Which share of Al replaced by Ga gives AlAs (zinc blende) a volume per atom of 23.50 Å³ within 0.01 Å³? Runs with PBE in the unnamed code answer this. Calculations can be run at 0, 25, 50 and 75 % and at no other settings.

Run 1 at 25 %: 23.55 Å³. Too high. One run does not show which way to go, so a second run at 75 %: 23.65 Å³.

That step moved away from the target. At 0 %, on the other side, the result is 23.50 Å³. That matches 23.50 Å³ within tolerance, and the search stops here, after three runs.